Using SevenNet-l3i5+D3(BJ) in SevenNet 0.13.0, we calculate the mean nearest-neighbour distance of 15 crystals that contain oxygen one at a time until one reaches 2.3163 Å, within 0.0400 Å.

The mean atomic mass is known for all candidates. The table collects it.

```
candidate    structure  mean atomic mass (u)
Ti3CO8             R3m                 23.63
Gd2SeO2          P-3m1                 85.09
Y2Hf2O7          Fd-3m                 58.80
HfTiSi2N4O2         P1                 37.06
Zr2AlAgO6         Pmm2                 41.33
Ta2O5               Cm                 63.13
BaCaTi2O6         Imm2                 36.91
Mg3H4O5          P-3m1                 13.08
As2Te2O            R3m                 84.21
Ba7CaPb8O24      Pm-3m                 76.07
ScVPb2O6          Amm2                 60.63
NbCuO3            R-3c                 40.89
Ca2TiSnO6         I4/m                 34.27
SiC3O8              C2                 16.01
ZrSi3Sn2O12         P1                 33.60
```

Earlier results for crystals that contain oxygen show that those with a higher mean atomic mass mostly have a larger mean nearest-neighbour distance. We use this to guide the choice. The first candidate is Mg3H4O5. It gives 1.3453 Å. The result falls short, so we pick Ba7CaPb8O24, whose mean atomic mass is higher at 76.07 u. We obtain 2.3314 Å. So this is the crystal we want. The search takes two runs in total.